Calculations with mBJ in VASP are used to find the share of Ga replaced by Al at which GaBN2 (R3m) has a band gap of 4.56 eV, within 0.03 eV. A prior relaxation with PBEsol provided the crystal structures for these calculations. The set of permitted settings is limited to 0, 33.3, 66.7 and 100 %.

Starting at 33.3 %, the run returns 4.25 eV. Too low, but a single run cannot show which way to move. The second run, at 66.7 %, yields 4.43 eV.

Drawing a straight line through the last two results puts the target near 91 %. The next run uses 100 % and gives 4.58 eV. With this result inside the tolerance, the workflow finishes after three runs.